### Searching gallium-doped crystals that contain germanium for a chosen substitution energy

Here we look for a crystal with a substitution energy of −0.525 eV, within 0.040 eV, among 9 gallium-doped crystals that contain germanium. One candidate at a time is calculated with PBE using the unnamed plane-wave code. Before we start, let's look at the change in volume per atom of each candidate, as found in earlier calculations.

| candidate | crystal structure | defect | change in volume (%) |
|---|---|---|---|
| Ti2SiGe | Pmmm | Ga-doped, −1.2% biaxial strain in the (100) plane, cell of 32 atoms | 0.227 |
| SiGe6C | P3m1 | Ga-doped, cell of 32 atoms | 0.421 |
| Co4SiGe3 | R3 | Ga-doped, cell of 32 atoms | 0.773 |
| Si2Ge | Cm | Ga-doped, cell of 24 atoms | 0.715 |
| SiGe6 | C2/m | Ga-doped, cell of 28 atoms | 0.064 |
| Ge | R-3 | Ga-doped, cell of 32 atoms | −0.337 |
| Si8GeC7 | Pm | Ga-doped, cell of 32 atoms | 0.970 |
| CaHgGeSe3 | P-6 | Ga-doped, cell of 36 atoms | −1.795 |
| Ti3NbSi2Ge2 | Pm | Ga-doped, cell of 32 atoms | 0.264 |

Among gallium-doped crystals that contain germanium, those with a larger change in volume per atom have mostly shown a higher substitution energy in earlier results. That rule guides the choice here.

Starting with Ga-doped Si2Ge, the calculation yields 0.395 eV.

The value lies above the target. A crystal with a smaller change in volume per atom is therefore next: Ga-doped CaHgGeSe3, whose change in volume per atom is −1.795 %. It gives −0.687 eV.

Because the result is too low, we choose Ga-doped SiGe6, whose change in volume per atom of 0.064 % is larger. Its result is 0.201 eV.

That is too high, so next is a crystal with a smaller change in volume per atom: Ga-doped Ge, at −0.337 %. It gives 0.081 eV.

After four runs, it is time to take stock. The rule behind the search, together with the results we have, places the wanted change in volume per atom between −1.795 % and −0.337 %. No candidate that is still untried lies in that range. Of everything computed, Ga-doped CaHgGeSe3 came nearest, at −0.687 eV.